**Finding the share of Se replaced by O that gives ZnSe (zinc blende) the wanted Young's modulus**

We want the share of Se replaced by O that brings the Young's modulus of ZnSe (zinc blende) to 92.95 GPa, allowing 2.00 GPa either way. Calculations with PBEsol in VASP 6.6.1 settle this. The workflow supports runs at 0, 25, 50, 75 and 100 % and at no other settings.

At 25 %, the first run gives 77.28 GPa.

That is too low, and one run does not tell us which way to go, so we try a second run at 75 %. It gives 91.86 GPa.

That is inside the tolerance for a target of 92.95 GPa, so we stop after two runs.